Among 8 sheets that contain chlorine, I looked for one with an electron affinity of 4.6 eV within 0.1 eV, calculating the electron affinity with LDA in GPAW 26.7.0 for one candidate at a time. All calculations start from structures that I relaxed previously with r2SCAN+D3(BJ).

Earlier calculations provide the band gap for each of the candidates. These values are collected in the table below.

<table>
<tr><th>candidate</th><th>form</th><th>band gap (eV)</th></tr>
<tr><td>Cd3Br4Cl2</td><td>2 layers</td><td>3.10</td></tr>
<tr><td>MgCl2</td><td>single layer</td><td>4.45</td></tr>
<tr><td>AlCl3</td><td>3 layers</td><td>5.25</td></tr>
<tr><td>BeCl2</td><td>3 layers</td><td>6.05</td></tr>
<tr><td>AlClO</td><td>2 layers</td><td>5.74</td></tr>
<tr><td>ScAlCl6</td><td>2 layers</td><td>3.65</td></tr>
<tr><td>CdCl2</td><td>2 layers</td><td>3.62</td></tr>
<tr><td>YCl3</td><td>single layer</td><td>4.75</td></tr>
</table>

For sheets that contain chlorine, previous results indicate that the electron affinity is mostly smaller when the band gap is larger. This guided my selection. My first calculation was for YCl3, giving 3.7 eV. With the result too low, I selected ScAlCl6, which has a smaller band gap of 3.65 eV. It yielded 4.5 eV. This matches the target of 4.6 eV within the tolerance, so the search ended here after two runs.